At what biaxial strain in the (001) plane does the volume per atom of Al4In4SbAs7 (Pm) equal 27.29 Å³ to within 0.03 Å³? This is determined by PBE calculations in VASP. Only the settings -1, -0.5, 0, +0.5 and +1 % can be computed.

At 0 % the calculation yields 27.16 Å³.

It is known that stretching a crystal usually gives it more volume. With the present value too low, the next run uses +1 % and gives 27.43 Å³.

A straight line through the last two runs reaches the target at about +0.48 %. The nearest available setting is +0.5 %, which gives 27.29 Å³.

The result lies within the tolerance, so the search ends here.